# Finding the biaxial strain in the (0001) plane at which MoSeS (R3m) reaches the wanted mean nearest-neighbour distance

Using PBE+D3(BJ) in GPAW 26.7.0, I looked for the biaxial strain in the (0001) plane that brings the mean nearest-neighbour distance of MoSeS (R3m) to 2.4366 Å, to within 0.0010 Å. Keep in mind that we can run it at -2, -1, 0, +1 and +2 %, and at no other setting.

The first run was at 0 %, with a result of 2.4438 Å. The value so far is too high. Since stretching a crystal usually moves its atoms apart, the next setting belongs on the side that corrects this, so I tried −2 %, which gives 2.4310 Å.

The linear estimate from the two latest runs is about −1.1 %. At −1 %, the nearest setting available, the result was 2.4372 Å. This result is close enough to 2.4366 Å, so no further runs are needed. The search took three runs in total.